The target is a formation energy of −0.7255 eV/atom, within 0.0500 eV/atom. There are 13 crystals that contain aluminium to choose from. Candidates are calculated one by one, using PBEsol in VASP.

Earlier calculations give the volume per atom of each candidate. The table lists them.

| candidate | structure | volume per atom (Å³) |
|---|---|---|
| HfAl2Cu2SnO8 | Imm2 | 11.017 |
| Al3GaSb3As | Amm2 | 27.612 |
| ZnAl2GeN4 | Pm | 10.932 |
| Al2SbAs | F-43m | 26.048 |
| Ti2NbAl5 | Pmm2 | 15.739 |
| Al2Ga2PN3 | Cm | 12.964 |
| Al2Ga4Sb3As3 | P3m1 | 25.707 |
| ZnAlCo | half-Heusler | 14.421 |
| Al5Cu | C2/m | 15.248 |
| CaAl2S4 | spinel | 20.693 |
| Y2ScAlInN5 | Imm2 | 12.291 |
| Al2TeS | P4/mmm | 21.032 |
| AlPt3 | P4/mbm | 14.549 |

Among crystals that contain aluminium, a larger volume per atom mostly goes with a higher formation energy. Earlier results show this. We use it to pick the next candidate.

The search begins with ZnAlCo. The formation energy is −0.0084 eV/atom.

Too high. The next candidate needs a smaller volume per atom. That is HfAl2Cu2SnO8, at 11.017 Å³. Its result is −2.0867 eV/atom.

Draw a straight line through the last two results. It reaches the target near a volume per atom of 13.246 Å³. The closest remaining candidate is Al2Ga2PN3, with 12.964 Å³. Its result is −0.6906 eV/atom.

The search ends here. This crystal is the one sought.